We want the biaxial strain in the (001) plane at which the band gap of SiGe (zinc blende) reaches 0.49 eV, within 0.01 eV, and we find it with r2SCAN calculations in VASP. Here the calculations cover -2.4, -1.6, -0.8 and 0 % and no other settings.

At -0.8 %, our first calculation gives 0.68 eV. That is too high, and one run doesn't tell us which way to go, so we try -2.4 % next, which gives 0.49 eV. That falls inside the tolerance around the target, and we are done after two runs.